Candidates are 9 crystals that contain aluminium. Want band gap at 1.734 eV, within 0.100 eV. WC in SIESTA, one at a time. Before these runs, all structures were relaxed with PBEsol.

Each candidate's mean atomic mass is already available. Here it is.

| candidate | structure | mean atomic mass (u) |
|---|---|---|
| AlWAsC | P3m1 | 74.44 |
| AlRu2W | Heusler | 103.24 |
| AlGa2N3 | P3m1 | 34.74 |
| YAlInN3 | P3m1 | 45.45 |
| Al2GaAs3 | P3m1 | 58.08 |
| La2AlRuO6 | P4/mmm | 50.19 |
| AlGa3O6 | Cm | 33.21 |
| TaAl2Co3 | Cm | 68.62 |
| La2AlFeO6 | Fm-3m | 45.66 |

We pick using a trend seen before in crystals that contain aluminium. Those with a higher mean atomic mass mostly have a smaller band gap. The trend is not assumed beyond crystals that contain aluminium.

Started with La2AlFeO6. Got 0.000 eV.

Under target, so lower mean atomic mass next. Candidate AlGa3O6, mean atomic mass 33.21 u. Result: 2.561 eV.

Linear estimate for mean atomic mass: 37.23 u. AlGa2N3 is closest among those left, with 34.74 u. Value 2.442 eV.

The value is too high. With a higher mean atomic mass of 45.45 u, YAlInN3 is next and gives 1.495 eV.

Result: none. Wanted a crystal with a mean atomic mass between 34.74 u and 45.45 u. This follows from the results so far and the rule that guided the search. No remaining candidate has a value there. YAlInN3 was nearest, at 1.495 eV.